This section identifies which of 11 crystals that contain germanium reaches a minimum direct gap of 3.60 eV to within 0.10 eV. Each candidate is calculated in turn with TPSS in VASP. Structural relaxation had been carried out with r2SCAN before the present calculations. The table below gives the known mean atomic mass for every candidate.

| candidate | mean atomic mass (u) |
|---|---|
| GeO2 (Pccn) | 35 |
| TlGeI3 (Cmcm) | 132 |
| GeSn2N4 (P2_1/m) | 52 |
| Ti2GeO6 (C222) | 29 |
| GeC (R-3m) | 42 |
| GeSnO4 (Cmmm) | 43 |
| Hf2GeO6 (P-3m1) | 58 |
| Ge4SnTe2S3 (R3m) | 76 |
| Zr2TiGeO8 (Cm) | 36 |
| GeO2 (rutile) | 35 |
| ZrHfGe2O8 (P2) | 45 |

Among crystals that contain germanium, a higher mean atomic mass mostly goes with a smaller minimum direct gap, according to earlier results. The search uses this trend.

The first candidate is GeC, with a calculated minimum direct gap of 1.70 eV. Since the result falls short of the target, the next candidate has a lower mean atomic mass. This is Ti2GeO6 (29 u), which gives 3.85 eV. Since the result exceeds the target, the next candidate has a higher mean atomic mass. This is GeO2 (Pccn) (35 u), which gives 3.56 eV. It is the crystal that was looked for, and the search ends here.